## Finding a crystal with a specified work function among sheets that contain tantalum

The goal is a crystal with a work function of 5.427 eV, within 0.050 eV. The candidates are 10 sheets that contain tantalum. We compute them one after another with r2SCAN in GPAW.

For each candidate, the mean nearest-neighbour distance is known from previous calculations. These values are shown below.

```
candidate   mean nearest-neighbour distance (Å)
TaW2S6                                   2.4190
TaMoTe4                                  2.7470
TaMoS4                                   2.4296
Ta2WS6                                   2.4320
TaTeSe                                   2.6628
HfTaTeSeS2                               2.5658
TaMoSe4                                  2.5563
ZrHfTaS6                                 2.5028
HfTaTe2S2                                2.6000
TaTe2                                    2.8006
```

The choice of candidates follows a trend in earlier results for sheets that contain tantalum. There, a larger mean nearest-neighbour distance mostly comes with a smaller work function.

The search begins with Ta2WS6. Its work function is 6.046 eV. The result is too high. We therefore pick a crystal with a larger mean nearest-neighbour distance: HfTaTe2S2, at 2.6000 Å. It gives 4.681 eV. We draw a straight line through the last two results. It places the target near a mean nearest-neighbour distance of 2.5082 Å. The nearest remaining candidate, ZrHfTaS6 at 2.5028 Å, gives 5.228 eV. The search ends without a match. The results so far and the search rule place the wanted crystal at a mean nearest-neighbour distance between 2.4320 Å and 2.5028 Å. No untried candidate has a mean nearest-neighbour distance in that range. The closest result was that of ZrHfTaS6, at 5.228 eV.